Here the task is to find the pressure that brings the band gap of LiZnP (half-Heusler) to 0.924 eV, with a tolerance of 0.010 eV. The runs are done with LDA (VWN) in FLEUR. Before these calculations, the structures had been relaxed with another method, namely PBEsol. The runs I have available cover 0, 4, 8 and 12 GPa and nothing in between.

Starting at 0 GPa, I find 1.153 eV.

My first run used a setting at one end of the range, and the value came out too high. That leaves settings on one side only, so I try 8 GPa next, which gives 0.992 eV.

Drawing a straight line through the last two results, I expect the target near 11.4 GPa. I take the closest available setting, 12 GPa, and get 0.923 eV.

The result lies within the tolerance of the target, so I am done after three runs.